### A crystal with a set volume per atom, chosen from crystals of space group P1

One candidate at a time, r2SCAN calculations in VASP give the volume per atom of 14 crystals of space group P1, with the aim of reaching 28.4 Å³ within 0.6 Å³. The candidates are listed below together with their known mean atomic masses.

| candidate | mean atomic mass (u) |
|---|---|
| Ga2In4As3P3 | 76.4 |
| Si5Ge7N16 | 31.2 |
| ZnCd5W2N8 | 69.2 |
| Cd4HgTe4Se | 124.0 |
| Si2GeC | 35.2 |
| Mg2AsP7 | 34.0 |
| Si3Ge2Sn3 | 73.2 |
| ZrTiSi2N4O2 | 28.3 |
| Sn5Pb3Te4Se2S2 | 121.7 |
| AlGa2InSb3P | 84.7 |
| Cu4SiGeS6 | 45.6 |
| Si3Ge2Sn2PbC4 | 60.2 |
| AlGa7In4As6P6 | 67.1 |
| CuAg2HgAs2S6 | 68.5 |

For crystals of space group P1, earlier results indicate that the mean atomic mass and the volume per atom tend to rise together: a higher mean atomic mass mostly means a larger volume per atom. The choice of candidates follows this.

1. The first result is that of Si3Ge2Sn2PbC4: 16.9 Å³.
2. With the value too low, a candidate with a higher mean atomic mass follows. Cd4HgTe4Se, whose mean atomic mass is 124.0 u, gives 34.0 Å³.
3. The result is too high. Turning to a lower mean atomic mass, the next candidate is AlGa2InSb3P (84.7 u), which gives 28.2 Å³.

The search ends here, as this crystal is the one that was looked for.